### Selecting from crystals that contain copper by density

The target is a density of 5.8 g/cm³, within 0.2 g/cm³, among 8 crystals that contain copper. Each candidate is calculated separately with PBEsol in GPAW 26.7.0. Known values of mean atomic mass for the candidates:

| candidate | structure | mean atomic mass (u) |
|---|---|---|
| Cu2Pd | I4/mmm | 78 |
| AlCuIN | R3m | 58 |
| CuAg2Sn | Heusler | 99 |
| NaCuCl2 | R-3m | 39 |
| Al6Ni2CuPt3 | Cmmm | 77 |
| TaCuS3 | Pnma | 68 |
| Cu4SiGeO8 | I-4m2 | 34 |
| GaInCu2S4 | I-42m | 55 |

In earlier results for crystals that contain copper, mean atomic mass and density mostly rise together, a higher mean atomic mass coming with a higher density. The next candidate is chosen accordingly.

The first candidate is CuAg2Sn, with a density of 9.7 g/cm³.

This is more than the target, which points toward a lower mean atomic mass. TaCuS3, with 68 u, gives 5.9 g/cm³.

That meets the target of 5.8 g/cm³, and the search stops after two runs.